The search covers 12 crystals of space group P4/mmm that contain oxygen, looking for a mean nearest-neighbour distance of 2.199 Å give or take 0.004 Å. Each candidate is calculated in turn, with PET-OMat-S in UPET. The candidates, with their known mean atomic mass:

| candidate | mean atomic mass (u) |
|---|---|
| BaYFe2O5 | 46.4 |
| TiVPb2O6 | 60.9 |
| ScTaSn2O6 | 55.9 |
| YCd4BiO4 | 81.2 |
| Ca2MgNiO6 | 25.9 |
| ScVSn2O6 | 42.9 |
| NaNb2FeO6 | 36.1 |
| Y2VCrO6 | 37.7 |
| Ba2VBiO6 | 63.1 |
| Nd2VCrO6 | 48.7 |
| Sr2TaAlO6 | 47.9 |
| Ba2HfVO6 | 60.0 |

Earlier results for crystals of space group P4/mmm that contain oxygen show that those with a higher mean atomic mass mostly have a larger mean nearest-neighbour distance. This guides the choice here, though the rule is drawn from crystals of space group P4/mmm that contain oxygen only.

1. First candidate: Ca2MgNiO6. It gives 2.048 Å.
2. Since the value is too low, ScTaSn2O6 is chosen for its higher mean atomic mass of 55.9 u. Its result is 2.149 Å.
3. That is too low, so next comes a crystal with a higher mean atomic mass: Ba2VBiO6, at 63.1 u. It gives 2.196 Å.

Having found the crystal that meets the target, the search stops after three runs.